## Matching a target electron affinity across films that contain sodium

Which of 9 films that contain sodium has an electron affinity of 2.264 eV, within 0.100 eV? We calculate the electron affinity one candidate at a time with r2SCAN in VASP.

We start from the band gap of each candidate, which earlier calculations provide. These values appear in the table below.

```
candidate       crystal structure    film  band gap (eV)
KNaTe(001)                   Pnma  13.9 Å            2.4
NaMgSb(101)                P4/nmm  11.8 Å            0.9
NaCrS2(11-20)                R-3m   5.3 Å            0.2
NaTaN2(11-20)                R-3m   7.8 Å            1.1
Na3BrCl2(110)              I4/mmm  11.4 Å            5.5
BaNa2S2(11-20)              P-3m1   6.8 Å            2.5
NaSbO3(11-20)                 R-3   8.0 Å            2.5
NaSb(001)                  P2_1/c   5.5 Å            1.5
NaHO(010)                  P2_1/m  15.2 Å            3.1
```

For films that contain sodium, earlier results link a larger band gap to a smaller electron affinity in most cases, and we pick candidates accordingly.

Our first calculation, for NaTaN2(11-20), yields 2.655 eV.

Too high, so we pick NaSb(001), with a larger band gap of 1.5 eV, and get 2.224 eV.

This crystal matches the target of 2.264 eV, and the search ends.